We ask at which strain along [100] under uniaxial stress the volume per atom of Mg5ZnS6 (C2/m) reaches 17.192 Å³, within 0.020 Å³, and answer with PBEsol calculations in VASP 6.6.1. Runs are available at -2, -1, 0, +1 and +2 % and at no other setting.

We start at 0 % and obtain 17.105 Å³. With the value too low, the study turns to the side that the physics favours, because stretching a crystal usually gives it more volume. It runs +1 % and obtains 17.198 Å³. With this the search reaches 17.192 Å³ within the tolerance and stops.